Screening crystals that contain tin for a chosen mean nearest-neighbour distance

Which of 14 crystals that contain tin has a mean nearest-neighbour distance of 1.8469 Å, within 0.0500 Å? We calculate the mean nearest-neighbour distance one candidate at a time with PBE in GPAW 26.7.0.

The mean atomic mass of each candidate is already known:

| candidate | mean atomic mass (u) |
|---|---|
| ZrSn2Pb3O9 (Cmm2) | 73 |
| Cs4Sn3PbI12 (Pm) | 131 |
| AuPdSn2 (P-3m1) | 135 |
| Ge3Sn8C3 (Cm) | 86 |
| SnO2 (P4_2/mnm) | 50 |
| Sn2PbTe3 (P-3m1) | 138 |
| K2SrSnCl6 (P4/mmm) | 50 |
| BaSr2Sn3O9 (P4/mmm) | 54 |
| SiGe2SnO8 (P2) | 35 |
| CuRh2Sn (Heusler) | 97 |
| TiSnPb2O6 (Pmm2) | 68 |
| ZrTiSn2O6 (Amm2) | 47 |
| Li2MgSn (Heusler) | 39 |
| CdSnTe2 (Cmmm) | 122 |

Among crystals that contain tin, mean atomic mass and mean nearest-neighbour distance mostly rise together: a higher mean atomic mass tends to mean a larger mean nearest-neighbour distance. This guides our choice.

1. We start with Sn2PbTe3, which gives 3.2121 Å.
2. The value is above the target. We move to a lower mean atomic mass and try Li2MgSn (39 u), which gives 2.8956 Å.
3. Above target. SiGe2SnO8 has a lower mean atomic mass, 35 u, and gives 1.8573 Å.

That is the crystal we were after. The search ends.